The question is which of 17 crystals that contain hafnium has a mean nearest-neighbour distance of 2.147 Å, within 0.020 Å. Candidates were calculated one after another with vdW-DF-C09 using SIESTA 5.4.2.

For all candidates, the mean atomic mass is known in advance, as listed below.

| candidate | structure | mean atomic mass (u) |
|---|---|---|
| Sr2ZrHfO6 | P4/mmm | 54 |
| ZrHfC2 | P4/mmm | 73 |
| ZrHfSe4 | P-4m2 | 98 |
| Hf3TiSe5S3 | P3m1 | 90 |
| HfZn2 | cubic Laves | 103 |
| ZrHfNbN3 | Imm2 | 67 |
| Mg2HfTiO6 | Fm-3m | 37 |
| ZrHfB2 | P4/mmm | 73 |
| HfTi3N4 | Cmmm | 47 |
| HfPbO3 | cubic perovskite | 87 |
| Hf2Ni | antifluorite | 139 |
| Hf3SnSe5S3 | P3m1 | 95 |
| Sr2HfTiO6 | Fm-3m | 50 |
| SrHfO3 | cubic perovskite | 63 |
| ZrHfO4 | P-4m2 | 56 |
| ZrHfS4 | P-4m2 | 66 |
| ZrHf2Se3S3 | Cm | 87 |

For crystals that contain hafnium, earlier results indicate that the mean nearest-neighbour distance is mostly larger where the mean atomic mass is higher. This was taken into account when the candidates were chosen.

The search was begun with Hf3SnSe5S3, for which 2.624 Å was obtained.

Too high a result led to the choice of a crystal with a lower mean atomic mass, namely HfTi3N4 (47 u), which yielded 2.135 Å.

With this, the sought crystal was found after two runs in total.